The aim here is to find the biaxial strain in the (001) plane at which InP (zinc blende) has a minimum direct gap of 1.264 eV, to within 0.006 eV. The runs were done with mBJ in VASP. The geometries used here come from an earlier relaxation with PBE, not with the method that produced the tabulated values. Calculations are available only at the following settings: -0.5, 0, +0.5 and +1 %.

At 0 %, the starting point, the result is 1.387 eV. The result lies above the target. To learn which way to move, a second run was made at +0.5 %, and it gives 1.327 eV. A straight line through the last two runs reaches the target at about +1.02 %. The nearest available setting is +1 %, which gives 1.268 eV. With 1.268 eV at +1 %, the target of 1.264 eV is met. In total the search used three runs.